## Tuning the volume per atom of YCoIr4 (Cmmm) by pressure

At what pressure does YCoIr4 (Cmmm) attain a volume per atom of 15.443 Å³, to within 0.030 Å³? Calculations with PBEsol in CP2K 2026.2 are used to answer this. Calculations are available only at the following settings: 0, 2.5, 5 and 10 GPa.

Starting at 0 GPa, one obtains 16.049 Å³. So far the value is too high. It is known that pressure lowers the volume per atom. The search therefore moves to 2.5 GPa, and the result is 15.889 Å³. A straight line through the last two results reaches the target at about 9.5 GPa. The nearest available setting, 10 GPa, gives 15.458 Å³. This agrees with the target of 15.443 Å³ within the tolerance, and the search ends after three runs.